## Finding the share of Si replaced by W that gives SiC (zinc blende) the wanted lattice parameter a

This search concerns SiC (zinc blende). We want the share of Si replaced by W at which its lattice parameter a is 4.37 Å, within 0.02 Å. All runs use PET-OMat-S in UPET 0.3.1. Only the settings 0, 25, 75 and 100 % can be used for the runs.

The search starts at 100 %, with a result of 4.70 Å. The first run used the setting at one end of the range, and its value is too high. Only settings on one side are left. The next run uses 25 %. It gives 4.49 Å. That was the right direction, but we are not there yet. Next we run at 0 %. It gives 4.38 Å. That meets the target of 4.37 Å. No more runs are needed.

For reference, the table below lists the runs in the order in which they were carried out.

<table>
<tr><th>share replaced (%)</th><th>a (Å)</th></tr>
<tr><td>100</td><td>4.70</td></tr>
<tr><td>25</td><td>4.49</td></tr>
<tr><td>0</td><td>4.38</td></tr>
</table>